To see where the density of HfTiN2 (P4/mmm) comes to 9.420 g/cm³ within 0.020 g/cm³, I varied the biaxial strain in the (001) plane and calculated each case with LAK in VASP. I can't choose the setting freely. The runs can be done at -1, 0, +1 and +2 % and at no other values.

I began with 0 %, which gave 9.700 g/cm³.

The value so far was too high. Since stretching a crystal usually lowers its density, I knew which side to go to, and the next run at +1 % gave 9.555 g/cm³.

From a linear estimate based on the last two results, the target should lie near +1.9 %. I ran the closest available setting, +2 %, and got 9.412 g/cm³.

That falls within the tolerance, so I did not need further runs. It took three runs in all.